Among 9 crystals of space group Fm-3m, we search for a Fermi velocity of 13.31 ×10⁵ m/s, with a tolerance of 0.30 ×10⁵ m/s. The Fermi velocity is calculated for one candidate after another, with r2SCAN in GPAW. Below is the mean nearest-neighbour distance of each candidate. These numbers are from earlier calculations.

```
candidate  mean nearest-neighbour distance (Å)
Pd3Sn                                    2.760
Au3Sn                                    2.934
Ca3Ga                                    3.404
Cu3Sn                                    2.639
Ca3In                                    3.481
Ca3Al                                    3.439
Li3In                                    2.884
Ni3Sn                                    2.540
Cu3Bi                                    2.748
```

The choice was guided by earlier results for crystals of space group Fm-3m. In that group, those with a larger mean nearest-neighbour distance mostly have a lower Fermi velocity.

1. The first candidate is Li3In. Its Fermi velocity comes out as 8.96 ×10⁵ m/s.
2. The value is too low, so the next crystal needs a smaller mean nearest-neighbour distance. We try Cu3Sn (2.639 Å) and get 13.13 ×10⁵ m/s.

The value is close enough to 13.31 ×10⁵ m/s. This crystal is the answer.